The task is to identify which of 10 films with (001) faces reaches an electron affinity of 3.86 eV within 0.10 eV. Calculations with optB88-vdW in CP2K treat one candidate at a time. For each candidate, the mean nearest-neighbour distance is known from earlier calculations and is given below.

| candidate | crystal structure | film | mean nearest-neighbour distance (Å) |
|---|---|---|---|
| CsI3(001) | Pnma | 10.1 Å | 3.1993 |
| KVSe2(001) | C2/c | 7.8 Å | 2.5573 |
| Ge5S2O8(001) | – | 9 Å, S at the surface | 1.8093 |
| HfO2(001) | P2_1/c | 5.2 Å | 1.9717 |
| TlBr(001) | rock salt | 6.8 Å | 3.1482 |
| Ge5Se2O8(001) | – | 9 Å, Se at the surface | 1.8294 |
| GeO2(001) | – | 9 Å, O at the surface | 1.7383 |
| PbSe(001) | rock salt | 9.3 Å | 3.0486 |
| ZrTiO4(001) | P2_12_12 | 11.4 Å | 1.9584 |
| ZnWO4(001) | P2/c | 4.9 Å | 1.8076 |

Within films with (001) faces, earlier results link a larger mean nearest-neighbour distance to a smaller value of electron affinity in most cases. The candidates are chosen accordingly.

The search starts with Ge5Se2O8(001), whose electron affinity comes out as 5.33 eV. Because the result is too high, KVSe2(001) is calculated next. Its mean nearest-neighbour distance of 2.5573 Å is larger, and it yields 4.01 eV. Too high a value calls for a larger mean nearest-neighbour distance, so TlBr(001) (3.1482 Å) follows. It gives 2.54 eV. This result is too low, so the next candidate has a smaller mean nearest-neighbour distance: PbSe(001), with 3.0486 Å. It gives 3.86 eV. The crystal therefore meets the requirement, and no further candidate is examined.